Target: a density of 4.0 g/cm³ ± 0.2 g/cm³, sought among 12 crystals that contain oxygen. Each candidate is a separate PBE calculation in CP2K.

The candidates and their previously known mean atomic mass are listed here.

```
candidate   structure  mean atomic mass (u)
WGeO4            Pnna                  53.4
CaTi2PbSO5       Amm2                  45.5
GaBiO3            R32                  65.3
PtIrO4           Cmmm                  75.2
SrZrO3           Imma                  45.4
LuYV2O8           I-4                  41.1
WMoO6            P4cc                  47.0
ScTaSi2O8       I-4m2                  34.2
Li2ZrMoO4       P-6m2                  33.1
WSi2GeO8           P3                  36.7
Si3GeSeN4O         P1                  30.8
Ca2CuO3          Immm                  31.9
```

Earlier work on crystals that contain oxygen suggests that their mean atomic masses and densities mostly rise together, a higher mean atomic mass going with a higher density. That guided the selection here.

A first calculation for GaBiO3 returns 8.0 g/cm³. Too high. Moving to a lower mean atomic mass, the search takes LuYV2O8, at 41.1 u, which returns 5.8 g/cm³. As the result exceeds the target, the next candidate has a lower mean atomic mass. Si3GeSeN4O (30.8 u) yields 3.8 g/cm³. The search ends with this crystal, whose result is within the tolerance.